## Among crystals that contain germanium, one crystal with the wanted maximum zone-centre phonon frequency without LO shift

This search covers 11 crystals that contain germanium. The target is a maximum zone-centre phonon frequency without LO shift of 351.7 cm⁻¹, within 20.0 cm⁻¹, calculated with GFN1-xTB in tblite 0.8.0 for one candidate at a time.

From earlier calculations, the candidates have the following values of bulk modulus.

```
candidate          bulk modulus (GPa)
Si3Ge2SnC2 (Cmm2)                 121
SiGe6Sn3 (R3m)                     66
GeSn9 (R3m)                        59
Si7Ge4Sn3 (Cm)                     75
Si3Ge6Sn5 (R3m)                    63
Si3GeSnC3 (Pmm2)                  158
Si4GeSn (I-4m2)                    79
Si4GePbN8 (Pm)                    147
Ge15Pb (P3m1)                      65
GeSiC2 (P3m1)                     185
Ga8GeSnO16 (P-1)                  109
```

Earlier results for crystals that contain germanium show that those with a higher bulk modulus mostly have a higher maximum zone-centre phonon frequency without LO shift. This guides the choice of candidates.

For the first candidate, Si7Ge4Sn3, the maximum zone-centre phonon frequency without LO shift is found to be 467.2 cm⁻¹. Since the result is too high, GeSn9 is chosen next for its lower bulk modulus of 59 GPa. The result is 225.8 cm⁻¹. A straight line through the last two results puts the target at a bulk modulus of about 67 GPa. Of the candidates left, SiGe6Sn3 comes nearest (66 GPa), and it gives 363.5 cm⁻¹. This crystal is the one sought, and the search ends here.